# Dependence of the mean nearest-neighbour distance of Pt5Mo (Cm) on biaxial strain in the (001) plane

The aim was to find the biaxial strain in the (001) plane at which the mean nearest-neighbour distance of Pt5Mo (Cm) reached 2.687 Å, within 0.001 Å. This was determined by calculations with LDA in VASP 6.6.1. Only the settings 0, +1, +2 and +3 % were accessible to the calculations.

A first calculation was carried out at 0 % and gave 2.706 Å.

Because the opening run sat at an extreme of the range and its result exceeded the target, the search continued from the one side left open. Setting +1 % was tried next and yielded 2.697 Å.

From a linear estimate based on the last two runs, the target was expected at about +2.1 %. The next run, at +2 %, gave 2.687 Å.

This met the target of 2.687 Å within the tolerance, and no further runs were made.